The search covers 15 crystals of space group Cmmm. Its aim is a density of 7.4 g/cm³, within 0.5 g/cm³. Each step is one calculation with rev-vdW-DF2 in CP2K.

The mean atomic mass of each candidate is already known. The table lists it.

```
candidate    mean atomic mass (u)
HfSiO4                       45.1
ZrHfO4                       55.6
K2Ca2BrCl5                   41.6
WMo                         139.9
SnBrCl                       78.0
AlGa4InN6                    42.1
Li7Ge2                       21.5
TaAl                        104.0
Ta3NbC4                      85.5
HfAg2MoF12                   44.9
Cs2Ca2BrCl5                  60.3
Li7Pb2                       51.4
Rb2Ca2BrCl5                  50.8
Hf3GeO8                      61.3
TaW3                        183.1
```

For crystals of space group Cmmm, the mean atomic mass and the density tend to rise together. A higher mean atomic mass usually means a higher density. The search uses this pattern.

For K2Ca2BrCl5, the first candidate, the density is 2.2 g/cm³. The target is higher. Hence Ta3NbC4 is tried, whose mean atomic mass is higher at 85.5 u. Its value is 12.8 g/cm³. The linear estimate from the last two results is a mean atomic mass of roughly 63.1 u. Hf3GeO8, with 61.3 u, is the closest of those left, and its result is 8.7 g/cm³. If the last two results are joined by a straight line, the target corresponds to a mean atomic mass of roughly 53.6 u. Among those not yet calculated, ZrHfO4 (55.6 u) is nearest, and the result is 7.3 g/cm³. The crystal matches the target within the tolerance. No further candidates are needed.